Target: a maximum zone-centre phonon frequency without LO shift of 967.6 cm⁻¹ for SiO2 (rutile), with a tolerance of 2.0 cm⁻¹. The setting to vary is the biaxial strain in the (001) plane, and the calculations use LDA in the unnamed plane-wave code. Only the settings -1.5, -1, -0.5 and 0 % are available, so the search is limited to these values.

We start at 0 % and get 946.0 cm⁻¹.

The value from the first run, made at the extreme setting, is too low. With only one direction left, we take -1 % next. The result is 968.0 cm⁻¹.

The value lies within the tolerance of the target, so no further runs are needed.

For exactly 967.6 cm⁻¹, interpolation between the runs suggests a setting of about -0.982 %.